**Reaching a set maximum zone-centre vibration frequency in Si (I4/mmm) by changing the share of Si replaced by C**

The question is at which share of Si replaced by C the maximum zone-centre vibration frequency of Si (I4/mmm) reaches 1083.34 cm⁻¹, within 40.00 cm⁻¹. We answer it with LDA calculations in VASP. The settings we can actually compute are 0, 25, 50, 75 and 100 %, and no others.

Starting from 100 %, we obtain 1343.46 cm⁻¹. The first run used an end of the available range and gave a value above the target. Only settings on one side remain, so 50 % is run next. It gives 932.32 cm⁻¹. A straight line through the last two runs reaches the target at about 68 %. The nearest available setting is 75 %, and it gives 1109.11 cm⁻¹. That is within the tolerance, so the search stops here.